I look among 9 crystals that contain zirconium for one with a density of 6.328 g/cm³, within 0.200 g/cm³. Each candidate is calculated separately with PET-MAD-S 1.6+D3(BJ) in UPET. Below is the mean atomic mass of all candidates, known before the search.

```
candidate,structure,mean atomic mass (u)
ZrHf3Si4S4,I4mm,72.27
Ba4Zr3TiO12,Im-3m,53.14
ZrHfSe4,C2/m,97.60
ZrHf2SiSe8,Amm2,92.34
ZrSiO4,P321,30.55
ZrSn3Se2S6,C2/m,66.47
ZrTiSi2O8,P3,26.94
BaSrZr2O6,Pmm2,50.34
ZrHfBr7Cl,P1,86.45
```

Among crystals that contain zirconium, earlier results show that a higher mean atomic mass mostly comes with a higher density. So I use the mean atomic mass to decide which candidate to try. Starting with BaSrZr2O6, I find 5.796 g/cm³. I need a higher value, so I go to a crystal with a higher mean atomic mass. For Ba4Zr3TiO12, with 53.14 u, I get 6.223 g/cm³. It matches the target of 6.328 g/cm³ within the tolerance, so this is the crystal I was looking for.